PBEsol calculations in VASP 6.6.1 are used to find the biaxial strain in the (0001) plane that gives Si2Ge3 (R-3m) a mean nearest-neighbour distance of 2.402 Å. A result within 0.002 Å counts as a match. Calculations can be run at -2.4, -1.2, 0, +1.2 and +2.4 % and at no other settings.

At -2.4 %, the first result is 2.373 Å. So far the result is too low. Since stretching a crystal usually moves its atoms apart, the search moves to 0 %. The value there is 2.402 Å. That meets the target. The answer is 0 %, with 2.402 Å.